A formation energy of -2.3821 eV/atom, to within 0.0600 eV/atom, is sought among 11 crystals that contain molybdenum. One candidate at a time is calculated with PBEsol in VASP. Values of the mean nearest-neighbour distance are available for all candidates from earlier calculations. They are set out in the following table.

| candidate | structure | mean nearest-neighbour distance (Å) |
|---|---|---|
| Li12MoTeN8 | P-4m2 | 1.98 |
| WMoTeO9 | P3m1 | 1.89 |
| Nb2VMoS8 | Pm | 2.37 |
| TiMoC | R3m | 2.09 |
| TaVMoO8 | Cm | 1.79 |
| Ta4CoRuMo2 | R-3m | 2.70 |
| Ti3Rh2Mo | P4/mmm | 2.65 |
| NbMo | Cmmm | 2.75 |
| Sr2FeMoS6 | Fm-3m | 2.50 |
| HfTiMo2N2 | Pm | 2.10 |
| TaMo5N6 | C2/m | 2.16 |

For crystals that contain molybdenum, a higher formation energy has mostly been found together with a larger mean nearest-neighbour distance in earlier results, and candidates are chosen on this basis.

Starting with Ti3Rh2Mo, the result is -0.6110 eV/atom.

Since the result is too high, a smaller mean nearest-neighbour distance is required. The candidate TaVMoO8 (1.79 Å) gives -2.3870 eV/atom.

This crystal is accordingly taken as the one that was looked for, and no further crystals are examined.